It is to be determined at which biaxial strain in the (0001) plane the band gap of Al4GaP5 (R3m) is 1.29 eV, with a tolerance of 0.01 eV. PBEsol calculations in VASP 6.6.1 are used for this. The choice of setting is confined to 0, +1, +2 and +3 %, as runs cannot be performed anywhere else.

A first run was made at 0 %, giving 1.39 eV. Since the first run, at an extreme setting, gave a value that was too high, the settings on one side only are left. The next run is made with +1 %, giving 1.38 eV. The direction of the last step was correct, but it did not go far enough. At +2 %, further on, 1.32 eV was obtained. Since the last step moved in the right direction but fell short, a run further on, at +3 %, was made and gave 1.25 eV. The search is concluded without a suitable setting being found. The target, 1.29 eV, falls between the results for +2 % and +3 %, but both lie outside the tolerance. The best result is 1.32 eV, obtained with +2 %, and the target would be reached at about +2.4 % by linear interpolation.